Target for this search: a volume per atom of 40.3 Å³, within 0.7 Å³, among 9 crystals that contain bromine. Candidates are calculated in turn with r2SCAN+rVV10 in VASP.

Below, each candidate is listed with its known mean atomic mass.

| candidate | mean atomic mass (u) |
|---|---|
| KBr (CsCl type) | 59.5 |
| KBr (rock salt) | 59.5 |
| HBr (Cmc2_1) | 40.5 |
| BePbBr6 (R-3) | 87.0 |
| SrHfBr6 (Fm-3m) | 93.2 |
| RbBr (rock salt) | 82.7 |
| TlBr (CsCl type) | 142.1 |
| SrHfBr6 (R-3) | 93.2 |
| PH4Br (F-43m) | 19.2 |

Earlier results for crystals that contain bromine show that those with a higher mean atomic mass mostly have a larger volume per atom. This guides the choice among the candidates.

For the first candidate, HBr, the volume per atom comes out at 21.5 Å³.

The value lies below the target. A candidate with a higher mean atomic mass is needed. SrHfBr6 (Fm-3m), at 93.2 u, gives 43.9 Å³.

Joining the last two results by a straight line gives a mean atomic mass of about 84.7 u. RbBr, with 82.7 u, is nearest among those left and yields 40.2 Å³.

That matches 40.3 Å³ closely enough, so the search stops after three runs.